For Ge4PbO9 (C2), which strain along [100] under uniaxial stress gives a volume per atom of 12.858 Å³, to within 0.010 Å³? Calculations with PBEsol, run in Quantum ESPRESSO 7.5, will tell us. The set of available settings is limited to 0, +1.2, +2.4 and +3.6 %.

The first run, at 0 %, gives 12.756 Å³. At this stage the value is too low. We know that stretching a crystal usually gives it more volume, so we move to +2.4 % and obtain 12.886 Å³. The target lies between the results at 0 % and +2.4 %, so the next run is at +1.2 %, between the two. It gives 12.820 Å³. Between +1.2 % and +2.4 % the result passes through 12.858 Å³, but neither setting gives a value within the tolerance. The nearer one is +2.4 %, with 12.886 Å³. On a straight line between the two results, the target would sit at approximately +1.9 %.